The target is a net spin moment per atom of 0.33 μB for TaMnSi4 (C2/m), to within 0.01 μB. Runs with PBE in VASP at different values of the thickness of a film with (100) faces are used to locate it. The calculations are restricted to the following settings: 3.9, 7.8, 11.7 and 15.6 Å.

The first run, at 7.8 Å, gives 0.21 μB.
The value is below the target. Since one run alone does not indicate the direction, we try 3.9 Å, which gives 0.33 μB.
The search is therefore complete after two runs.